Calculations with rigid-ion Morse in LAMMPS 22 Jul 2025 are used to find at which pressure the volume per atom of ZrTi2GeO8 (Cm) comes to 11.74 Å³, within 0.03 Å³. The choice of setting is limited to 0, 2.5, 5 and 10 GPa.

At 0 GPa, the first run gives 11.87 Å³. The last result is too high, and pressure lowers the volume per atom. The next setting is 5 GPa. It yields 11.58 Å³. A straight line through the last two runs reaches the target at about 2.2 GPa. The nearest available setting is 2.5 GPa. It gives 11.72 Å³. This lies within the tolerance. The search stops here, after three runs.